We sought which of 14 crystals that contain hafnium has a formation energy of -0.71 eV/atom, within 0.10 eV/atom, calculating the formation energy one candidate at a time with r2SCAN in VASP 6.6.1. Table entries below give the mean nearest-neighbour distance of each candidate as known from earlier calculations.

```
candidate   structure  mean nearest-neighbour distance (Å)
Hf2As2S         P-3m1                               2.6133
ZrHfTiSiO8        I-4                               1.8165
Hf2InC       P6_3/mmc                               2.4807
HfVW2O8         P-4m2                               1.9708
Hf3GeO8         P-4m2                               1.9912
HfTi2Pb3O9       Cmmm                               2.0987
Hf2SiN4         P-3m1                               1.8749
Hf2NbCN2         Imm2                               2.2282
HfSiGeSnO8       Cmm2                               1.8621
NaLaHf2O6       I-42m                               2.1586
HfTi2VO8        P-4m2                               1.9534
HfRuSi           Pnma                               2.5497
ZrHfCo4Si4       C2/m                               2.3474
Hf2Ti2CN3          Cm                               2.1850
```

In earlier results for crystals that contain hafnium, crystals with a larger mean nearest-neighbour distance mostly had a higher formation energy as well, which guides the selection here.

We began with Hf2NbCN2, whose formation energy comes out as -1.55 eV/atom.

Since the result falls short of the target, we moved to a larger mean nearest-neighbour distance and calculated ZrHfCo4Si4 (2.3474 Å), obtaining -0.74 eV/atom.

This matches the target of -0.71 eV/atom within the tolerance, so this crystal is the one in question.